# The volume per atom of SiGe (Pmma) as a function of strain along [001] under uniaxial stress

We seek the strain along [001] under uniaxial stress that brings the volume per atom of SiGe (Pmma) to 21.689 Å³. The tolerance is 0.020 Å³. Calculations use PBEsol in GPAW 26.7.0. Calculations are available only at 0, +1.2, +2.4 and +3.6 %.

We start at 0 %. This gives 21.444 Å³. The value so far is too low. Since stretching a crystal usually gives it more volume, the next run uses +1.2 %. It gives 21.559 Å³. A straight line through the last two runs reaches the target at about +2.6 %. The nearest available setting is +2.4 %. It gives 21.679 Å³. The result lies within the tolerance. The search ends after three runs.